We want the biaxial strain in the (010) plane that brings the volume per atom of NiPdGe2 (Pmn2_1) to 15.373 Å³, allowing 0.010 Å³ either way. Calculations with LAK in VASP settle this. We can only run the calculation at -2.4, -1.6, -0.8 and 0 %.

The first run, at 0 %, gives 15.569 Å³.

With the value too high at this point, the physics helps: stretching a crystal usually gives it more volume. Following that, the next setting is -1.6 %, which gave 15.373 Å³. That is inside the tolerance for a target of 15.373 Å³, so we stop after two runs.